**Biaxial strain in the (100) plane required for a given in-plane stress in Cd6TeSe5 (Cm)**

Target: in-plane stress of Cd6TeSe5 (Cm) equal to -1.361 GPa, within 0.100 GPa. The biaxial strain in the (100) plane needed is found from bond-order calculations in LAMMPS 22 Jul 2025. The available settings are limited to -1.6, -0.8, +0.8 and +1.6 %.

A first run at +0.8 % gives 0.578 GPa.

Because more stretching needs more tensile stress, and the value obtained so far is too high, the search was moved to -1.6 %. This run gave -1.293 GPa. This is within the tolerance, and the search ends.